I look for the biaxial strain in the (0001) plane that gives Fe4Si3Ge (R3) a strain normal to the plane of -1.130 %, within 0.100 %. Method: MACE-MPA-0, run in MACE. My choice is limited to -2, -1, +1 and +2 %.

Starting point -2 %. Result: 1.252 %. The value so far is too high. Since a crystal that is stretched in a plane usually gets thinner across it, I moved to +1 %, which gave -0.549 %. A straight line through the last two runs reaches the target at about +2.0 %. The nearest setting available is +2 %, which gives -1.066 %. That is within the tolerance, so I stop here.